## Locating the biaxial strain in the (100) plane at which SiO2 (Pccn) reaches a set minimum direct gap

We want the biaxial strain in the (100) plane at which SiO2 (Pccn) has a minimum direct gap of 7.492 eV, to within 0.010 eV. The runs use HSE06@PBE in GPAW. The crystal structures were relaxed beforehand with r2SCAN, a different method from the one used here. The available settings are 0, +1, +2 and +3 %. There are no runs at any other setting.

Starting point: 0 %, which gives 7.557 eV. We started at one end of the settings and landed too high. So the search continues on the only side left, with +2 %, giving 7.409 eV. Draw a straight line through the last two points: it hits the target near +0.9 %. We take +1 %, the closest setting, and get 7.496 eV. Inside the tolerance. The search finishes after three runs.